# Finding the biaxial strain in the (0001) plane that gives SiC (P3m1) a chosen density

The question here is at which biaxial strain in the (0001) plane the density of SiC (P3m1) comes within 0.01 g/cm³ of 3.39 g/cm³. I answered it with Tersoff calculations in LAMMPS 22 Jul 2025. Only the settings -1.6, -0.8, 0, +0.8 and +1.6 % are open to calculation here.

A first calculation at 0 % gives 3.30 g/cm³. So far the value is too low. Since stretching a crystal usually lowers its density, I moved to −0.8 %, which gives 3.35 g/cm³. Drawing a straight line through the last two points puts the target at about −1.44 %. At −1.6 %, the closest available setting, the result is 3.40 g/cm³. This is within the tolerance, so I ended the search here.

All runs are collected in the following table in the order in which they were carried out.

| strain (%) | density (g/cm³) |
|---|---|
| 0 | 3.30 |
| −0.8 | 3.35 |
| −1.6 | 3.40 |